# Ba2LaTaO6 (C2/m): adjusting biaxial strain in the (001) plane to reach a set in-plane stress

We looked for the biaxial strain in the (001) plane at which Ba2LaTaO6 (C2/m) has an in-plane stress of 2.7 GPa, to within 0.3 GPa, using PET-OMAD-S in UPET. Calculations could be set up at -2, -1, +1 and +2 % and at no other settings.

The search began at +1 %. The result was 1.4 GPa.

Because more stretching needs more tensile stress and the last result was too low, the next setting followed directly: +2 %. Its run gave 2.8 GPa.

With that, the target was met and the search was closed.